## Search among crystals of space group R3m for a chosen mean nearest-neighbour distance

The target is a mean nearest-neighbour distance of 2.38 Å, with a tolerance of 0.03 Å. The candidates are 9 crystals of space group R3m. The mean nearest-neighbour distance comes from PBE calculations in CP2K, one crystal at a time.

Each candidate is listed below with its mean atomic mass, which is already known.

| candidate | mean atomic mass (u) |
|---|---|
| B2SbAs | 54.6 |
| CdHg4S5 | 107.5 |
| SnPbBiP | 141.5 |
| ZrHfCN | 73.9 |
| In2Cd3O6 | 60.3 |
| Ga2Cd3O6 | 52.1 |
| PbSb2P2I2 | 109.5 |
| Al2Cd3O6 | 44.3 |
| MgHgS2 | 72.3 |

For crystals of space group R3m, the mean atomic mass and the mean nearest-neighbour distance mostly rise together. Earlier results show this. The choice of the next candidate follows it.

1. Starting with B2SbAs gives 2.14 Å.
2. The value falls short. Moving to a higher mean atomic mass, the next candidate is ZrHfCN (73.9 u). It gives 2.29 Å.
3. Below the target. The search turns to CdHg4S5, whose mean atomic mass is 107.5 u, a higher value. Its result is 2.60 Å.

Search closed without a match after three runs. The results so far and the search rule put the wanted mean atomic mass between 73.9 u and 107.5 u. No untried candidate has a mean atomic mass in that interval. The closest result was that of ZrHfCN, at 2.29 Å.